**The density of W2Mo2Te7Se (Pm) as a function of biaxial strain in the (001) plane**

The aim was to find the biaxial strain in the (001) plane at which W2Mo2Te7Se (Pm) has a density of 8.740 g/cm³, to within 0.010 g/cm³, using PBE+D3(BJ) calculations in the unnamed plane-wave code. Calculations are available only at -2, -1, 0, +1 and +2 %, so the answer is limited to these settings.

Starting at 0 %, we obtain 8.798 g/cm³.

So far the result is too high. Because stretching a crystal usually lowers its density, the search continued with +2 % and obtained 8.659 g/cm³.

By a linear estimate from the last two results the target lies near +0.8 %, so the next run was at +1 %, the closest available, giving 8.739 g/cm³.

That is close enough to the target, 8.740 g/cm³, and the search stops here after three runs.

A complete list of these runs, in the order in which they were made, is given in the table that follows.

```json
[
  {"strain (%)": 0, "density (g/cm³)": 8.798},
  {"strain (%)": 2, "density (g/cm³)": 8.659},
  {"strain (%)": 1, "density (g/cm³)": 8.739}
]
```